The aim was to find the biaxial strain in the (10-10) plane at which the minimum optical phonon frequency of CdCO3 (R-3c) came to 86.66 cm⁻¹, within 0.70 cm⁻¹. The runs used PBE in the unnamed code. Only a fixed set of settings was available for the simulations: -3.6, -2.4, -1.2 and 0 %.

The first run, at 0 %, gave 94.53 cm⁻¹. Since the first run, at one end of the settings, had landed too high, the remaining candidates all lay on one side of it. The calculation at -2.4 % followed and returned 86.32 cm⁻¹. This result fell within the tolerance, so no further runs were needed. In all, the search took two runs. An interpolation between the runs put the exact value of 86.66 cm⁻¹ at about -2.30 %.